# Searching crystals that contain gallium for a target elastic constant C11

Among 13 crystals that contain gallium, which reaches an elastic constant C11 of 84.3 GPa to within 5.0 GPa? Calculations with VASP at the r2SCAN level, one crystal at a time, decide it. Below are the formation energies of the candidates, as found in earlier calculations.

```
candidate,structure,formation energy (eV/atom)
AlGa4As5,I-4,-0.4915
Ga2InAs3,P3m1,-0.4075
Ga3SbAs2,P3m1,-0.3467
Sc3GaO,Pm-3m,-1.6594
GaInSb2,P3m1,-0.2036
GaBAs2,P-4m2,-0.0891
AlGaInN3,P6_3mc,-0.7289
Ga2CdGeAs4,I-42m,-0.2939
Al4GaAs3N2,I-4m2,-0.5566
GaHgSbSe,R3m,-0.2879
Ga2SbAs,P3m1,-0.2915
GaIn3H12,R-3m,0.2581
Al2GaBiAs2,P3m1,-0.2953
```

The choice is guided by earlier results for crystals that contain gallium: where the formation energy is higher, the elastic constant C11 is mostly lower. The first candidate is AlGa4As5, with an elastic constant C11 of 127.1 GPa. Above the target, hence GaInSb2 next, whose formation energy of -0.2036 eV/atom is higher. Result: 81.9 GPa. The search ends with GaInSb2: 81.9 GPa, after two runs.